The aim is to find, among 13 point defects in crystals that contain tantalum, one with a change in volume per atom of 3.3 %, within 0.2 %. Candidates are calculated one after the other with PBE+D3(BJ) in GPAW.

Each candidate has a distance to the site's neighbours from earlier calculations. These are listed below.

```
candidate   crystal structure                                                                defect  mean distance to neighbours (Å)
TaTeS                   P-6m2                                                               12.5% N                             2.04
TaMoSe4                 P-6m2                                            As-doped, cell of 24 atoms                             2.54
TaWTeS3                  P3m1                                                               16.7% N                             2.08
TaW2MoS8                 Pmm2                                            Bi-doped, cell of 24 atoms                             2.65
TaNbW2S8                 Pmm2                                                              6.25% Bi                             2.99
TaWSe3S                  P3m1                                            Cl-doped, cell of 24 atoms                             2.56
TaMoSe3S                 P3m1                                                               16.7% P                             2.46
TaNbSeS3                 P3m1                                            Sb-doped, cell of 24 atoms                             2.63
TaSn2SeS5                P3m1                                             I-doped, cell of 36 atoms                             2.93
Ta2Se                  P4/nmm                                            Br-doped, cell of 24 atoms                             3.00
Ta2PdSe2S4                 Cm                                                                25% Hf                             2.63
TaS2                 P6_3/mmc                                                                25% Cl                             2.52
TaWSe4                  P-6m2  Sb-doped, +0.5% biaxial strain in the (0001) plane, cell of 24 atoms                             2.74
```

Among point defects in crystals that contain tantalum, a larger distance to the site's neighbours has mostly gone with a larger change in volume per atom in earlier results. The search uses this as a guide.

1. The first candidate is TaNbW2S8 with 6.25% Bi. Its change in volume per atom comes out as 1.6 %.
2. The result falls short of the target. Next comes Br-doped Ta2Se, whose distance to the site's neighbours is larger at 3.00 Å. Result: 3.4 %.

The crystal meets the criterion, so no further candidate is needed. Total: two runs.